## Biaxial strain in the (001) plane required for a target density in Re3B (Cmcm)

The question is which biaxial strain in the (001) plane brings the density of Re3B (Cmcm) to 19.41 g/cm³, within 0.01 g/cm³. Calculations with r2SCAN in VASP answer it. The available settings are limited to -1.5, -1, -0.5 and 0 %.

Starting at -0.5 %, the calculation gives 19.24 g/cm³.

The result so far is too low, and stretching a crystal usually lowers its density. This points to -1.5 %, which gives 19.41 g/cm³.

This meets the target of 19.41 g/cm³ within tolerance, so no further runs are needed.